Using r2SCAN in GPAW, I search for the thickness of a hydrogen-capped film with (11-20) faces at which the band gap of SiGe3 (R3m) equals 2.4 eV, within 0.1 eV. I can only run the calculation at the following settings: 4, 6, 7.9 and 9.9 Å.

I begin at 9.9 Å, which gives 1.2 eV. Since I began at an extreme setting and the value was too low, every remaining candidate lies on one side of it. I therefore move to 6 Å and obtain 1.7 eV. I am moving the right way but have not arrived yet. The next run, at 4 Å, gives 2.4 eV. That meets the tolerance, and the search is complete.